Target: a lattice parameter a of 4.1303 Å for LaSnO (P4/nmm), within 0.0030 Å, reached by adjusting the share of Sn replaced by Pb. Method: HISS, in the unnamed plane-wave code. Calculations are available only at the following settings: 0, 25, 50, 75 and 100 %.

A first calculation at 25 % returns 4.0859 Å. A second run at 75 % is needed, as the value is too low and one point alone cannot show which way to go. It yields 4.1215 Å. Since the last step fell short, the search continues in the same direction to 100 %, which gives 4.1375 Å. No available setting meets the target. The neighbouring settings 75 % and 100 % give results on either side of 4.1303 Å, yet both fall outside the tolerance. Of the two, 100 % comes closest at 4.1375 Å, and linear interpolation places the target at about 89 %.